Adjusting the share of Zn replaced by Mg to give ZnAlSbTe (R3m) a chosen Debye temperature

The question here is at which share of Zn replaced by Mg the Debye temperature of ZnAlSbTe (R3m) reaches 230.03 K, within 1.00 K. Calculations with PBEsol in VASP answer it. Since the calculations can only be done at 0, 33.3, 66.7 and 100 %, the question really comes down to which of these settings gets closest.

At 100 %, the starting point, the result is 227.43 K. Starting at an extreme setting has a useful consequence here: the value was too low, so every remaining candidate lies on the same side. The next run used 33.3 % and returned 241.97 K. The target lies between the results at 33.3 % and 100 %, so the next run is at 66.7 %, between the two. It gives 234.33 K. Neither 66.7 % nor 100 % gives a value within the tolerance, although the target of 230.03 K lies between their results and they are adjacent settings. The closest is 100 %, with 227.43 K. A linear estimate places the target at about 87 %.